Sifting through films that contain tellurium in pursuit of a given ionisation energy

We look for a crystal with an ionisation energy of 5.151 eV, within 0.050 eV, among 13 films that contain tellurium, calculating one candidate after another with PBEsol in Quantum ESPRESSO 7.5.

Here are the candidates alongside their band gap, as found in earlier calculations.

```
candidate,crystal structure,film,band gap (eV)
MgZn2CdTe4(010),Cm,8.8 Å,1.847
MgCdTe2(11-20),P3m1,4.6 Å,2.595
Zn3Hg2Te5(100),I-4m2,8.8 Å,0.917
ZnCd2Te3(11-20),P3m1,4.5 Å,2.100
HgTe(100),zinc blende,4.6 Å,1.278
LiAuTe4(010),P2/c,4.4 Å,0.862
Y4TeSeC2(11-20),–,"7 Å, Te at the surface",0.661
BeTe(110),zinc blende,13.9 Å,1.378
Pb5Te4Se(110),I4/mmm,6.4 Å,0.919
HgPbTeS(11-20),R3m,7.2 Å,1.119
AgBiTeO(100),P4/nmm,4.1 Å,0.429
ZnTe(10-10),P6_3mc,11.1 Å,1.304
Hg2TeSe(11-20),R3m,4.5 Å,1.177
```

Earlier results for films that contain tellurium show that those with a larger band gap mostly have a higher ionisation energy as well, which helps to guide the choice.

1. First up is Pb5Te4Se(110): its ionisation energy comes out at 4.427 eV.
2. The last result is too low. Going to a larger band gap means MgZn2CdTe4(010), with 1.847 eV, and its result is 5.380 eV.
3. A linear estimate from the two latest results places the target at about 1.624 eV in band gap. BeTe(110), at 1.378 eV, is the closest remaining candidate, giving 5.223 eV.
4. A straight line through the last two points suggests a band gap near 1.163 eV. Of those left, Hg2TeSe(11-20) (1.177 eV) comes closest, and yields 5.145 eV.

This crystal is the one the search set out to find.